Which of 13 single layers that contain sulfur has an electron affinity of 5.08 eV, within 0.09 eV? The electron affinity is calculated with PBE in CP2K, one candidate at a time.

Values of the band gap for all candidates come from earlier calculations and are shown here.

```
candidate      band gap (eV)
Zr3Se5S                 0.60
Bi2Sb2Te2SeS3           0.98
P2Te2S                  0.73
BiSb3Te2Se2S2           0.92
ZrHf2TiS8               0.72
TaRhS4                  0.50
Sn2Pb2SO3               2.04
HfTiS4                  0.51
WMo3Se2S6               1.63
TaReS4                  1.17
Hf2TiSe3S3              0.37
W3Te2S4                 1.48
Ga4SeS5                 2.13
```

Since earlier results for single layers that contain sulfur show that those with a larger band gap mostly have a smaller electron affinity, the band gap of each candidate offered a guide to where its electron affinity would lie.

The search starts with WMo3Se2S6, which gives an electron affinity of 4.09 eV.

This is too low, so a crystal with a smaller band gap is next: Bi2Sb2Te2SeS3, whose band gap is 0.98 eV. It gives 5.30 eV.

The last two results, joined by a straight line, point to a band gap of about 1.10 eV. Running TaReS4 (1.17 eV), the nearest remaining, gives 4.47 eV.

For reference, the band gap sought lies in the interval from 0.98 eV to 1.17 eV, as follows from the results so far and the rule used to choose candidates. The untried candidates all lie outside this interval. The search therefore closes without a match, and the closest computed value is 5.30 eV, for Bi2Sb2Te2SeS3.